We look for the biaxial strain in the (110) plane that gives FeCo (CsCl type) a magnetocrystalline anisotropy per volume of -0.80 MJ/m³, within 0.05 MJ/m³, using PBEsol calculations in GPAW 26.7.0. You may choose from 0, +1.5, +3 and +4.5 %, and no other settings are possible.

Starting at +4.5 %, the result is -0.93 MJ/m³. Since the starting setting was an extreme one and its result came out too low, the search can only move in one direction. Trying +3 % gives -0.66 MJ/m³. The search ends without a match. The settings +3 % and +4.5 % are next to each other among those available, and -0.80 MJ/m³ falls between their results, but neither result is within the tolerance. The nearest is +4.5 % at -0.93 MJ/m³, and a linear interpolation puts the target at roughly +3.8 %.